Here we have 8 crystals of space group C2/m, and we look for one with a Fermi velocity of 4.173 ×10⁵ m/s, within 0.300 ×10⁵ m/s. The Fermi velocity is calculated for one candidate at a time with PBEsol in FLEUR.

The table below lists the mean atomic mass of each candidate, which we already know.

```
candidate  mean atomic mass (u)
AlPb                     117.09
TaNbMo2                  116.44
CoCu                      61.24
GaPb                     138.46
InPb                     161.01
Al2NiRh                   53.89
InAs                      94.87
InAg                     111.34
```

To choose well, we use what earlier results show for crystals of space group C2/m, namely that a higher mean atomic mass mostly comes with a higher Fermi velocity.

For TaNbMo2, the first one we try, the Fermi velocity is 6.792 ×10⁵ m/s.

To bring the value down, we go to a crystal with a lower mean atomic mass: InAs, at 94.87 u. This gives 10.611 ×10⁵ m/s.

The value for InAs went the wrong way, even though its mean atomic mass suggested otherwise. So the mean atomic mass is not all that counts, and we continue. We are above the target, which points to a lower mean atomic mass. The next candidate is Al2NiRh, with a mean atomic mass of 53.89 u, and it gives 4.310 ×10⁵ m/s.

We have found our crystal, so the search is finished.